**Search over biaxial strain in the (001) plane for a wanted density of ZrTaNb2Si8 (C222)**

The biaxial strain in the (001) plane at which the density of ZrTaNb2Si8 (C222) reaches 6.26 g/cm³, within 0.02 g/cm³, was determined by calculations with PET-OMAD-S in UPET 0.3.1. The answer has to be looked for among 0, +1.2, +2.4 and +3.6 %, since runs are possible at these settings only.

A value of 6.38 g/cm³ was obtained from the first run, at 0 %.

Because the result so far was too high and stretching a crystal usually lowers its density, +1.2 % was chosen next. It gave 6.27 g/cm³. This lies within the tolerance, and the search was stopped after two runs.